Among crystals of space group P4/mmm, a crystal with the wanted bulk modulus

Goal: find, among 10 crystals of space group P4/mmm, a crystal whose bulk modulus is 136.2 GPa give or take 8.0 GPa. Method: PBEsol, code: unnamed code, one crystal per run. The following table collects the volume per atom of the candidates from earlier calculations.

| candidate | volume per atom (Å³) |
|---|---|
| Ta3Co2Cu | 13.95 |
| EuBi3 | 29.81 |
| Li5TiAs2N | 13.39 |
| Al6CuW | 14.85 |
| BaSrSbCl | 35.41 |
| TaRhRu2 | 14.28 |
| TiCrCN | 8.88 |
| ZnAl7 | 15.98 |
| ZrTaAl2 | 17.46 |
| Al5CoRu4 | 12.84 |

Earlier results for crystals of space group P4/mmm show that those with a larger volume per atom mostly have a lower bulk modulus. We use this to guide the choice among the candidates.

For TiCrCN, the first candidate, the bulk modulus is 262.3 GPa. Above target, so we go to ZrTaAl2, whose volume per atom is larger at 17.46 Å³. Result: 136.1 GPa. That meets the target of 136.2 GPa within the tolerance, and the search stops here.